**A survey of crystals that contain tellurium in pursuit of a target effective electron mass**

Among 9 crystals that contain tellurium, the search is for a crystal with an effective electron mass of 0.42 mₑ, allowing 0.01 mₑ. Each candidate's effective electron mass is computed in turn with PBEsol in VASP.

The following table gives the band gap for every candidate, taken from earlier calculations.

```
candidate	structure	band gap (eV)
Na2TeBr3Cl3	R3m	2.01
Cd8Te6SeS	F-43m	0.50
BaTeSe	Cc	0.37
LiIn5Te8	C2	0.43
NbAg3Te3S	R3m	0.90
Mg5HgTe3Se2S	Cm	1.28
CsKMgTe2	P-4m2	1.28
AgAuHg2Te2I2	Pmc2_1	0.58
Be4Te3Se	P-4m2	1.73
```

Previous results for crystals that contain tellurium reveal that the band gap and the effective electron mass tend to rise together, those with a larger band gap mostly having a larger effective electron mass. This helps to narrow the search. The first calculation, for CsKMgTe2, yields 0.25 mₑ. Since the value is too low, the next candidate should have a larger band gap. Be4Te3Se, with 1.73 eV, gives 0.36 mₑ. The target should lie near a band gap of 1.98 eV, by a straight line through the last two results. Na2TeBr3Cl3 has 2.01 eV, the nearest value left. The calculation gives 0.44 mₑ. The search ends without a candidate to propose. Its guiding rule and the values computed so far narrow the band gap of the desired crystal to the range from 1.73 eV to 2.01 eV, and no candidate left untried falls inside it. Of the crystals examined, Na2TeBr3Cl3 came closest, at 0.44 mₑ.